# Which of the crystals of three elements comes closest to a target band gap?

Which of 15 crystals of three elements has a band gap of 1.116 eV, within 0.200 eV? The band gap is calculated with revPBE in GPAW, one candidate at a time. These calculations start from structures that had already been relaxed with PBE. The following table gives the known mean atomic mass of each candidate.

```
candidate,structure,mean atomic mass (u)
Zn2CuAu,Heusler,97.8
Sc2InN3,C2/m,41.1
Y2Se2S,P-6m2,73.6
NbVN2,P3m1,43.0
MgNiO2,P-3m1,28.7
CuInS2,I-42d,60.6
MgSiO3,Ibam,20.1
NaAlO2,R-3m,20.5
Ge2SeS,R-3m,64.1
NaAlPt3,P6/mmm,127.0
TaNb3N4,P-6m2,64.5
GaInP2,P3m1,61.6
GaInP2,R3m,61.6
HfWTe8,P422,138.3
MgSiO3,C2/m,20.1
```

Since earlier results for crystals of three elements show the band gap mostly falling as the mean atomic mass rises, we choose candidates with this in mind. The first candidate is MgSiO3 (Ibam), and its band gap comes out as 4.513 eV. This is too high, so we turn to a crystal with a higher mean atomic mass: Zn2CuAu, with 97.8 u. It gives 0.000 eV. A straight line through the last two results puts the target at a mean atomic mass of about 78.6 u. Of the remaining crystals, Y2Se2S comes nearest (73.6 u), and it gives 0.993 eV. Since this crystal meets the target, the search is finished after three runs.